### Searching crystals of two elements for a target band gap

In this example we had 11 crystals of two elements and wanted to find one with a band gap of 11.2 eV, within 0.2 eV. We calculated the band gap with mBJ in VASP, one candidate at a time. Before these calculations, the crystal structures had been relaxed with PBEsol.

For every candidate, the mean atomic mass was known in advance. It is given in the table below.

```
candidate    structure  mean atomic mass (u)
Pb2O3           P2_1/c                    92
PtS           P4_2/mmc                   114
Y2O3              R-3c                    45
Ta2O5             Cmmm                    63
LiH          rock salt                     4
SnO2              Pbcn                    50
BeTe       zinc blende                    68
Ga2O3             C2/m                    37
GaSb       zinc blende                    96
BiSb              P2/c                   165
NaF          rock salt                    21
```

We used a trend seen in earlier results for crystals of two elements: those with a higher mean atomic mass mostly had a smaller band gap. This guided which candidate we picked.

As the first candidate we took Y2O3. The result was 6.1 eV. The last value was too low, so we looked for a lower mean atomic mass. With 21 u, NaF fit, and it gave 11.1 eV. The value lay within the tolerance, so this crystal was the one, and the search was complete after two runs.